**Searching over the share of In replaced by Ga for a wanted estimated Vickers hardness of In4SbAs2P (Pmm2)**

At which share of In replaced by Ga does the estimated Vickers hardness of In4SbAs2P (Pmm2) reach 4.27 GPa? We allow a tolerance of 0.07 GPa and find the answer with MACE-MPA-0 calculations in MACE. The settings available to us are limited to 25, 50, 75 and 100 %, so the search has to stay within these values.

The first run, at 50 %, gives 3.85 GPa. The value is below the target. With only one result, we do not yet know which direction raises it, so we try 100 % next and get 4.92 GPa.

The last two runs define a straight line, and that line reaches the target near 70 %. The closest setting on offer is 75 %. It gives 4.31 GPa. This is close enough to the target of 4.27 GPa, so the search ends after three runs.